This section searches 11 crystals of three elements for a minimum direct gap of 3.959 eV within 0.200 eV. Each candidate is calculated in turn with DD-PBE0 in VASP 6.6.1. A relaxation with PBEsol provides the crystal structures used here.

We start from the known mean atomic mass of the candidates, listed below.

| candidate | structure | mean atomic mass (u) |
|---|---|---|
| InBN2 | P3m1 | 38.4 |
| MgCdS2 | R-3m | 50.2 |
| GaBN2 | P3m1 | 27.1 |
| TiSi3O8 | Cmmm | 21.7 |
| MgHgS2 | R-3m | 72.3 |
| KTlO | C2/m | 86.5 |
| ZrSi3O8 | Cmmm | 25.3 |
| ScBN2 | P3m1 | 20.9 |
| AlBN2 | P3m1 | 16.5 |
| Si3GeO8 | Cmmm | 23.7 |
| MgZnS2 | R-3m | 38.5 |

The choice follows a trend from earlier results for crystals of three elements: where the mean atomic mass is higher, the minimum direct gap is mostly smaller. We calculate KTlO first and obtain 2.944 eV. We continue with MgHgS2, whose mean atomic mass is lower at 72.3 u, because the last result is too low. This yields 3.252 eV. The last two results, joined by a straight line, point to a mean atomic mass of about 39.7 u. Among the candidates left, MgZnS2 with 38.5 u is nearest, and its result is 3.733 eV. A linear estimate from the last two results places the target near a mean atomic mass of 22.6 u. The nearest remaining candidate is TiSi3O8 (21.7 u), which yields 4.027 eV. The result matches the target within the tolerance, which identifies this crystal as the one sought.